We search for the biaxial strain in the (001) plane that brings the mean nearest-neighbour distance of InN (rock salt) to 2.316 Å ± 0.002 Å. All runs use PW91 in GPAW. The choice of setting is limited to 0, +0.8, +1.6 and +2.4 %.

First run: +0.8 %, giving 2.332 Å.

The result exceeds the target. With one point the direction is unknown, so we try +1.6 %, which gives 2.316 Å.

The target is met within the tolerance, and the search is complete.